The question taken up next concerns CaHfAl2O6 (Imm2): which pressure gives it a lattice parameter c of 5.1241 Å, to within 0.0030 Å? It is settled by calculations with PBE in VASP. Calculations are available at 0, 4, 8 and 12 GPa and at no other settings.

We begin at 0 GPa, where the calculation yields 5.1653 Å. With the current result too high, the next step follows from the fact that pressure usually shortens the lattice parameters. That step is 4 GPa, and its value is 5.1444 Å. Fitting a straight line to the last two runs gives an estimate of about 7.9 GPa for the target. With 8 GPa as the nearest available setting, the result is 5.1247 Å. Here the result agrees with the target of 5.1241 Å to within the tolerance, and the search closes after three runs.